Adjusting biaxial strain in its plane to reach a target minimum direct gap for Sb2S3 (single layer)

The aim here is to find the biaxial strain in its plane for which Sb2S3 (single layer) has a minimum direct gap of 1.39 eV, to within 0.01 eV. Calculations were carried out with GPAW 26.7.0 at the PBE level. Runs are available at 0, +0.8, +1.6 and +2.4 % and at no other settings.

A calculation at 0 % gives a value of 1.50 eV. Since the first run was made at an extreme setting and the value obtained was too high, the remaining settings all lie on one side. Of these, +0.8 % is the next, and it gives 1.45 eV. A straight line through the last two runs reaches the target at about +1.76 %. The nearest available setting is +1.6 %, which gives 1.38 eV. This lies within the tolerance, and the search ends here.

The table below lists all the calculations described above in the order in which they were carried out.

| strain (%) | minimum direct gap (eV) |
|---|---|
| 0 | 1.50 |
| 0.8 | 1.45 |
| 1.6 | 1.38 |